We have been determining, by calculation with rVV10 in VASP, which share of Sn replaced by Nb gives SnS2 (CdI2 type) a mean nearest-neighbour distance of 2.626 Å to within 0.006 Å. The calculations could only be carried out at 0, 25, 50, 75 and 100 %, so the answer has to be read from these settings.

A first run at 50 % yielded 2.525 Å. Since the value was below the target and one run alone gave no indication of direction, we tried 75 % next and obtained 2.517 Å. The value moved away from the target, so we went back past the earlier setting to 25 % and obtained 2.562 Å. Because the last step was too short, we took the next one further in the same direction, to 0 %, and obtained 2.625 Å. Since this is within the tolerance, the search was complete.